**Films with (11-20) faces: search by ionisation energy**

Among 8 films with (11-20) faces, we look for an ionisation energy of 5.8 eV, within 0.1 eV. One candidate at a time, r2SCAN+D3(BJ)-ATM calculations in the unnamed code give the ionisation energy. The crystal structures used here are relaxed beforehand with r2SCAN.

The table below lists the band gap of each candidate from earlier calculations.

| candidate | crystal structure | film | band gap (eV) |
|---|---|---|---|
| LiNbO2(11-20) | P6_3/mmc | 5.7 Å | 0.204 |
| ZnCdSe2(11-20) | P3m1 | 10.3 Å | 2.030 |
| TiO2(11-20) | P6_222 | 9.5 Å | 3.398 |
| AlGa4As5(11-20) | R3m | 8.0 Å | 1.341 |
| Cd3Hg2Se2S3(11-20) | R3m | 6.4 Å | 1.524 |
| Zn4SeS3(11-20) | P3m1 | 9.6 Å | 2.875 |
| AlGa2AsP2(11-20) | P3m1 | 5.9 Å | 0.703 |
| GaInS3(11-20) | R3c | 9.5 Å | 1.502 |

Earlier results for films with (11-20) faces show that those with a larger band gap mostly have a higher ionisation energy. We use this to guide the choice.

We start with AlGa4As5(11-20), which gives 5.3 eV. This is too low, so we move to a crystal with a larger band gap: Cd3Hg2Se2S3(11-20), with 1.524 eV. It gives 5.8 eV. That makes this crystal the one we want, and we stop here.